The aim was to find which of 10 crystals of space group Cm has a band gap of 3.69 eV, within 0.10 eV. Candidates were calculated one after another using AM05 in SIESTA.

The following table lists the mean atomic mass, which is known for every candidate.

```
candidate   mean atomic mass (u)
Hf2SiGe3N8                    51
Ga8SbAsP6                     59
Pb4IBr7                      126
Al2In3BN6                     41
Cu6Te5Se                      92
AlGaO3                        29
AlGa3As3N                     59
Mg2TiSiO6                     22
GaIn5SbAs5                    95
AlGa2Sb3                      89
```

For crystals of space group Cm, earlier results indicate that the band gap is mostly smaller where the mean atomic mass is higher. The choice of candidates follows this trend.

For the first candidate, GaIn5SbAs5, the band gap came out as 0.00 eV. With the result below the target, we turned to Mg2TiSiO6, whose mean atomic mass of 22 u is lower. It yielded 3.62 eV. It is therefore the crystal that was looked for. The search required two runs.